Goal: find, among 11 crystals of three elements, a crystal with a volume per atom of 13.687 Å³, within 0.400 Å³. We run r2SCAN in VASP on one candidate at a time.

What we do know up front is the mean atomic mass of every candidate:

```
candidate,structure,mean atomic mass (u)
Sc5Al3N8,C2/m,26.1
TaWGe2,P4/mmm,127.5
Mg4Bi2O,I4/mmm,75.9
TiSi3C4,Amm2,22.5
InAgAu2,Amm2,154.2
HfTaC2,P2/m,95.9
Al4Sb3As,Cmmm,68.5
Y3GaN4,Pm,49.1
Pt4BiSb7,R3,153.5
Co4RuMo3,C2,78.1
ZnGeN2,Ima2,41.5
```

So to pick the next candidate, we lean on what earlier results show for crystals of three elements: those with a higher mean atomic mass mostly have a larger volume per atom.

1. First up is Y3GaN4: 15.944 Å³.
2. The value being too high, the search turns to Sc5Al3N8, which has a lower mean atomic mass (26.1 u). Its calculated value is 10.292 Å³.
3. A linear estimate from the last two runs points to a mean atomic mass of around 39.9 u. So next is ZnGeN2, at 41.5 u, and the result is 13.469 Å³.

So the search stops here: this crystal is the one, found after three runs.